At which strain along [001] under uniaxial stress does the band gap of LuYSi2O7 (C2) reach 4.83 eV, within 0.01 eV? Calculations with PBE in SIESTA answer this. Before these calculations, all structures had been relaxed with r2SCAN. The available settings are limited to -1.6, -0.8, 0, +0.8 and +1.6 %.

At 0 %, the first result is 4.86 eV. Since the value is too high and its trend unknown, the next run goes to −0.8 % and gives 4.83 eV. The target of 4.83 eV is met within the tolerance, and the search is complete.